## Crystals that contain arsenic: selection by Young's modulus

Calculations with PBE+D3(BJ) in the unnamed plane-wave code, made for one candidate at a time, are used to identify which of 13 crystals that contain arsenic has a Young's modulus of 104.70 GPa, within 2.00 GPa.

Known from earlier calculations, the formation energy of the candidates is as follows.

| candidate | structure | formation energy (eV/atom) |
|---|---|---|
| BiAsTe2Se | R3m | -0.16 |
| TaAsBr8 | P2/m | -0.85 |
| Si3As4 | P-43m | -0.01 |
| As4S3O3 | C2 | -0.62 |
| LiAsI4 | C2/m | -0.84 |
| SiGe5AsP5 | Cm | -0.04 |
| LuTlAsCl | R3m | -1.16 |
| CaAsTe3 | R-3 | -0.51 |
| Cd2AsCl | R3m | -0.34 |
| BiAsF10 | P4/m | -1.86 |
| As4Te3S3 | P2/m | -0.06 |
| TiAsCl | P3m1 | -0.92 |
| Sb2As2Te3S3 | C2/m | -0.14 |

Earlier results for crystals that contain arsenic show that those with a higher formation energy mostly have a higher Young's modulus, and this guides the choice.

The first candidate is BiAsTe2Se, with a calculated Young's modulus of 66.76 GPa. This is too low, so a crystal with a higher formation energy comes next: Si3As4, whose formation energy is -0.01 eV/atom. It gives 104.99 GPa. This crystal is therefore the one sought, and the search ends.